Goal: a minimum direct gap of 3.69 eV, within 0.30 eV. Candidates: 14 crystals that contain nitrogen. Method: G0W0@PBEsol in VASP 6.6.1, one candidate per run. These calculations start from structures relaxed with rev-vdW-DF2.

The table below gives the mean atomic mass of all candidates. These values are known beforehand.

```
candidate    structure  mean atomic mass (u)
BN               P-6m2                  12.4
GaN           P6_3/mmc                  41.9
AlB3N4              Pm                  14.4
BN                Fmm2                  12.4
AlBN2             P3m1                  16.5
B2PN              Pmm2                  16.7
BN            P6_3/mmc                  12.4
Ga2B2PN3          Pmm2                  29.3
ScBN2             P3m1                  20.9
Al2B2PN3          Pmm2                  18.6
BN         zinc blende                  12.4
AlN           P6_3/mmc                  20.5
BN           NiAs type                  12.4
BN            wurtzite                  12.4
```

Among crystals that contain nitrogen, earlier results link mean atomic mass and minimum direct gap: those with a higher mean atomic mass mostly have a smaller minimum direct gap. This helps us pick.

1. For BN (P6_3/mmc), the first candidate, the minimum direct gap is 5.14 eV.
2. This is too high. So the next crystal should have a higher mean atomic mass. We take B2PN, with mean atomic mass 16.7 u. It gives 2.35 eV.
3. From a straight line through the two most recent points, a mean atomic mass of about 14.6 u is expected to meet the target. Among those left, AlB3N4 (14.4 u) is nearest, and its result is 4.81 eV.
4. A straight line through the last two results reaches the target at a mean atomic mass near 15.4 u. The closest candidate still left is AlBN2 (16.5 u), which gives 3.87 eV.

That matches the target. The search stops here.